The question is at which biaxial strain in the (001) plane the mean nearest-neighbour distance of AlGa5As6 (C222) reaches 2.5046 Å, within 0.0020 Å. I answered it with calculations using PBE in GPAW. The available runs are at -2, -1, 0, +1 and +2 %, and computing at any other setting was not possible.

The first run, at 0 %, gives 2.4913 Å. The value so far is too low. Since stretching a crystal usually moves its atoms apart, the next setting to try is +1 %, which gave 2.5005 Å.

Right direction, not far enough. Going further to +2 % gives 2.5098 Å. Neither +1 % nor +2 % gets within tolerance, although 2.5046 Å lies between their results and no setting sits between them. Best of the two is +1 % with 2.5005 Å. Linear interpolation suggests the target corresponds to about +1.4 %.